Calculations with PBEsol in the unnamed code are used to identify, among 11 films that contain tellurium, a crystal with an ionisation energy of 4.88 eV, within 0.03 eV. Candidates are taken one at a time. Earlier calculations give the following values of mean nearest-neighbour distance for the candidates.

\begin{tabular}{lrrr}
\hline
candidate & crystal structure & film & mean nearest-neighbour distance (Å) \\
\hline
RbTlTe(010) & Pnma & 5.1 Å & 3.193 \\
Sc2TeS2(010) & Immm & 5.1 Å & 2.519 \\
ThBaTe4(110) & C2/m & 11.4 Å & 3.060 \\
HgTe(110) & zinc blende & 9.3 Å & 2.759 \\
MgTe(11-20) & NiAs type & 8.4 Å & 2.860 \\
MgZn2Te3(100) & Imm2 & 4.4 Å & 2.587 \\
MgZnHgTe3(11-20) & P3m1 & 11.2 Å & 2.681 \\
MgCd3Te4(11-20) & R3m & 6.9 Å & 2.759 \\
Zn4CdTeSe4(100) & Imm2 & 8.2 Å & 2.439 \\
ZnCd2Hg3Te3S3(010) & Cm & 13.0 Å & 2.504 \\
Hg5Te3S2(110) & – & 12 Å, S at the surface & 2.656 \\
\hline
\end{tabular}

Among films that contain tellurium, earlier calculations indicate that those with a larger mean nearest-neighbour distance generally have a lower ionisation energy, and the selection was made on this basis. MgZnHgTe3(11-20) is calculated first and gives 5.22 eV. This result is too high, so a crystal with a larger mean nearest-neighbour distance is taken next: HgTe(110), with 2.759 Å. It gives 4.88 eV. This crystal is therefore the one sought.